The task is to find the biaxial strain in the (001) plane at which Nb3W3C2N4 (Cm) has a volume per atom of 10.649 Å³, within 0.020 Å³. Calculations with PBE in VASP provide the answer. You can run the calculation only at 0, +0.75, +1.5 and +2.25 %.

You start at 0 % and obtain 10.538 Å³. So far the result is too low. We know that stretching a crystal usually gives it more volume. This tells us which side to search, and the next run uses +0.75 %, which gives 10.644 Å³. With this result the search is complete.